Runs with r2SCAN in VASP were made to find the pressure at which Ba2SrHf3O9 (P4/mmm) had a lattice parameter c of 12.30 Å, within 0.01 Å. The workflow allowed runs at 0, 1.5, 3, 4.5 and 6 GPa and at no other settings.

Starting at 0 GPa, the calculated value was 12.43 Å.

The run left the value too high. As pressure usually shortens the lattice parameters, the setting was moved to 3 GPa, and the result was 12.36 Å.

From the last two runs, a linear estimate placed the target near 5.6 GPa. The nearest available setting, 6 GPa, gave 12.30 Å.

This value was accepted as within the tolerance, which ended the search.